**Tuning the transverse strain of GaCuAsCl (Cc) through the strain along [010] under uniaxial stress**

To find the strain along [010] under uniaxial stress at which GaCuAsCl (Cc) attains a transverse strain of 0.46 %, within 0.06 %, we performed a series of PBE calculations with VASP 6.6.1. Since runs are possible only at -1.5, -0.75, +0.75 and +1.5 %, the answer is restricted to these values.

We began at +1.5 %, where the calculation yields -0.50 %.
It is known that a crystal that is stretched in one direction usually shrinks across it. As the current result was too low, this pointed to -0.75 % as the next setting, and the run there gave 0.29 %.
Drawing a straight line through the last two points suggests that the target is reached at roughly -1.23 %. At the nearest available setting, -1.5 %, the calculation yields 0.59 %.
Between the neighbouring settings -1.5 % and -0.75 % the result passes the target of 0.46 %, yet neither setting gives a value within the tolerance, so the search concluded without a match. The nearer result belongs to -1.5 % (0.59 %), and interpolating linearly suggests the target would be met at about -1.18 %.

A complete record of the runs discussed above is given in the table that follows, in the order of their execution.

\begin{tabular}{lr}
\hline
strain (\%) & transverse strain (\%) \\
\hline
1.5 & -0.50 \\
-0.75 & 0.29 \\
-1.5 & 0.59 \\
\hline
\end{tabular}